Among 10 crystals of four elements, we seek one with a band gap on the k-point mesh of 0.72 eV within 0.07 eV. The band gap on the k-point mesh is calculated for one candidate at a time with PBE+U in VASP 6.6.1. A gap below 0.1 eV counts as zero.

The following table gives the formation energy of the candidates, taken from previous calculations.

```
candidate            formation energy (eV/atom)
Li4Mn3NiO8 (C2/m)                        -2.037
Mg2Mn2CrO8 (Pmn2_1)                      -2.309
Mg2CrBiO6 (Cmcm)                         -2.284
Zn3InFeO6 (Cm)                           -1.808
BaSr2Mn6O12 (P3)                         -2.282
MnNiPt2O6 (Pbam)                         -1.154
V2MnP4O14 (P-1)                          -2.656
NaCa2Co3O6 (Fmmm)                        -1.870
MnCd2FeF10 (P2_1/c)                      -2.621
MnInCoO4 (C2/c)                          -1.780
```

The choice of the next candidate is informed by earlier results for crystals of four elements, in which the band gap on the k-point mesh tends to be smaller where the formation energy is higher. Calculation of the band gap on the k-point mesh of MnNiPt2O6, the first candidate, gives 0.00 eV. This result is too low, so a crystal with a lower formation energy is chosen next: MnInCoO4, with a formation energy of -1.780 eV/atom. It gives 0.73 eV. This identifies the crystal sought, and no further candidates need to be examined.